At which pressure does the lattice parameter c of Sc2InN3 (Immm) come to 9.5801 Å within 0.0050 Å? This was determined from a series of PET-MAD-S 1.6 calculations performed with UPET 0.3.1. Runs are available at 0, 2, 4 and 6 GPa and at no other settings.

We began at 0 GPa, which yields 9.6152 Å. Given that pressure usually shortens the lattice parameters, and that the value found so far is too high, the search continues at 4 GPa. The result there is 9.5502 Å. A straight line through the last two runs reaches the target at about 2.2 GPa. The nearest available setting is 2 GPa, which gives 9.5820 Å. With the target of 9.5801 Å now matched within the tolerance, the search ends after three runs.